Adjustment of the biaxial strain in the (001) plane to reach a chosen volume per atom for Al2GaInAs3P (Pm)

For Al2GaInAs3P (Pm), we look for the biaxial strain in the (001) plane giving a volume per atom of 23.83 Å³, accepting results within 0.02 Å³. The calculations use PBEsol in Quantum ESPRESSO 7.5. Only the settings 0, +0.5, +1 and +1.5 % are available for runs in this workflow.

The first run, at 0 %, gives 23.34 Å³. Because stretching a crystal usually gives it more volume and the current value is too low, the workflow selects +0.5 % as the next setting. It returns 23.49 Å³. The last two runs, joined by a straight line, point to about +1.63 %. Running at the nearest available setting, +1.5 %, gives 23.83 Å³. With this value inside the tolerance, the workflow finishes.

Each run discussed in this section appears in the table below, listed in the order in which it was made.

| strain (%) | volume per atom (Å³) |
|---|---|
| 0 | 23.34 |
| 0.5 | 23.49 |
| 1.5 | 23.83 |